**Choice of biaxial strain in the (001) plane for a target band gap of Zr3HfO8 (P-4m2)**

Runs with PBEsol in VASP determine at which biaxial strain in the (001) plane the band gap of Zr3HfO8 (P-4m2) comes to 4.135 eV, within 0.010 eV. Only the settings -1.5, -0.75, 0, +0.75 and +1.5 % are accessible to the calculations.

At 0 %, the first run yields 4.075 eV. Too low, and the direction is not yet known. A probe at +1.5 % gives 3.765 eV. The direction was wrong. A run on the other side, at -0.75 %, gives 4.133 eV. With the target of 4.135 eV met within tolerance, no further run is needed. The search took three runs.